We look for a crystal among 9 crystals that contain boron whose formation energy is 0.376 eV/atom, to within 0.020 eV/atom. Candidates are calculated one by one with PBE in VASP.

Earlier calculations give the volume per atom for every candidate, as shown in the following table.

| candidate | structure | volume per atom (Å³) |
|---|---|---|
| ErFe6Co6B6 | R-3m | 9.93 |
| Ga2Ni21B6 | Fm-3m | 9.86 |
| ZrCo3B3C | P6_3/m | 9.04 |
| V6Fe11B5 | C2/m | 10.31 |
| Ta3Co20B6 | Fm-3m | 10.09 |
| AlB6Sb7 | Cm | 19.89 |
| TiFe3B4 | Pm | 8.70 |
| V3Al2CoB | Fd-3m | 12.30 |
| BAs | zinc blende | 13.97 |

Among crystals that contain boron, a larger volume per atom has mostly gone with a higher formation energy in earlier results. We use this to pick the next candidate. First we calculate TiFe3B4, which gives -0.471 eV/atom. Too low. Moving to a larger volume per atom, the search takes AlB6Sb7, at 19.89 Å³, which returns 0.380 eV/atom. That matches the target of 0.376 eV/atom, so this crystal is the one sought.